This section determines the strain along [1-100] under uniaxial stress at which TaSiC2 (R3m) has a volume per atom of 12.309 Å³, to within 0.010 Å³, using PBE calculations in GPAW. I could run the calculations only at the following settings: -2.4, -1.6, -0.8 and 0 %.

My first calculation was made at -2.4 % and gave 12.286 Å³. It is known that stretching a crystal usually gives it more volume. Because the current value was too low, this pointed to -0.8 % as the next setting, and the run there gave 12.393 Å³. With the target bracketed by -2.4 % and -0.8 %, I chose -1.6 %, which lies in between, and obtained 12.339 Å³. This search found no suitable setting. For the neighbouring settings -2.4 % and -1.6 %, the results lie on either side of 12.309 Å³, each outside the tolerance. I take -2.4 %, at 12.286 Å³, as the closest, and linear interpolation suggests about -2.05 %.

The runs described above are listed below in the order in which I carried them out.

| strain (%) | volume per atom (Å³) |
|---|---|
| -2.4 | 12.286 |
| -0.8 | 12.393 |
| -1.6 | 12.339 |